### Search over pressure for a target density in MoS2 (3R-MoS2 type)

Calculations with PBEsol in the unnamed plane-wave code were run to find the pressure that brought the density of MoS2 (3R-MoS2 type) to 5.48 g/cm³ within 0.04 g/cm³. The available runs covered -1, 0, 3, 7, 15, 30, 50, 75 and 100 GPa, and nothing in between or beyond.

The first run, at -1 GPa, gave 5.38 g/cm³. Because pressure raises the density, and because the value so far was too low, the search continued with 0 GPa. This run gave 5.47 g/cm³. The result met the target of 5.48 g/cm³ within the tolerance, so no further runs were made.